The question here is which of 13 crystals that contain tantalum has a formation energy of -2.614 eV/atom, within 0.050 eV/atom. The formation energy is calculated for one candidate at a time with r2SCAN+rVV10 in VASP.

Each candidate's mean atomic mass is known in advance, as the following table shows.

```json
[
  {"candidate": "TaS2 (P6_3/mmc)", "mean atomic mass (u)": 82},
  {"candidate": "TaWSe2S2 (P-6m2)", "mean atomic mass (u)": 98},
  {"candidate": "Ta2VN3 (P-6)", "mean atomic mass (u)": 76},
  {"candidate": "TaN (wurtzite)", "mean atomic mass (u)": 97},
  {"candidate": "TaWTeS3 (P3m1)", "mean atomic mass (u)": 98},
  {"candidate": "TaWMo2Se8 (P-6m2)", "mean atomic mass (u)": 99},
  {"candidate": "NaTa2AgO6 (Amm2)", "mean atomic mass (u)": 59},
  {"candidate": "Ta3Ru (Cmcm)", "mean atomic mass (u)": 161},
  {"candidate": "TaPbC2 (P3m1)", "mean atomic mass (u)": 103},
  {"candidate": "TiTaAl2 (Pmmm)", "mean atomic mass (u)": 71},
  {"candidate": "TaW2Se4S2 (P3m1)", "mean atomic mass (u)": 103},
  {"candidate": "Ta3Sn (Pm-3n)", "mean atomic mass (u)": 165},
  {"candidate": "TaAu3 (P4/mmm)", "mean atomic mass (u)": 193}
]
```

Among crystals that contain tantalum, a higher mean atomic mass has mostly gone with a higher formation energy in earlier results, and the choice of candidates follows this.

A first calculation for TaPbC2 yields 0.798 eV/atom.

Since the value is too high, a crystal with a lower mean atomic mass is chosen next. This is NaTa2AgO6, with 59 u, and it gives -2.610 eV/atom.

This crystal is therefore the one that was sought.